## Finding a crystal with a given electron affinity among sheets that contain iodine

Among 12 sheets that contain iodine, we look for one whose electron affinity equals 2.64 eV to within 0.03 eV. The electron affinity is calculated with PBE in GPAW, one candidate after another. From earlier calculations we already know the mean nearest-neighbour distance of each candidate, as listed in the following table.

```
candidate  mean nearest-neighbour distance (Å)
InAgI2                                    2.96
TlI                                       3.33
SbI3                                      3.06
PI3                                       2.80
Ge2IN                                     2.20
MgCdI4                                    2.97
NiI2                                      2.75
BiI3                                      3.12
AsI3                                      2.89
CdSnI4                                    3.08
YI3                                       3.04
SnI2                                      3.22
```

Earlier results for sheets that contain iodine show that those with a larger mean nearest-neighbour distance mostly have a smaller electron affinity, and this guides our choice among the candidates.

Beginning with InAgI2, we find an electron affinity of 3.47 eV.

This is too high, so a crystal with a larger mean nearest-neighbour distance is chosen next: SnI2, with a mean nearest-neighbour distance of 3.22 Å. It gives 3.96 eV.

The result for SnI2 moved away from the target, against the rule of thumb, so the mean nearest-neighbour distance is evidently not all that counts. We nevertheless continue the search. Since the result is too high, TlI comes next. Its mean nearest-neighbour distance of 3.33 Å is larger. The calculation gives 2.62 eV.

With this result inside the tolerance, we have found the crystal we were looking for.